What we set out to find was the thickness of a film with (11-20) faces that brought the mean nearest-neighbour distance of MgCdS2 (R-3m) to 2.55 Å within 0.01 Å, using r2SCAN calculations in VASP. Only the settings 3.8, 7.6, 11.4 and 15.2 Å are admissible for the calculations.

The first run, at 3.8 Å, gave 2.41 Å.
That first run, at the outermost setting, gave a value that was too low. Nothing lay past it, so we went the other way to 7.6 Å, and the result was 2.48 Å.
We were moving the right way without getting there yet, so we pushed on to 11.4 Å and got 2.53 Å.
Since the last step had not gone far enough, we went on past it to 15.2 Å. That gave 2.56 Å.
This result was close enough to the target of 2.55 Å, and the search ended after four runs.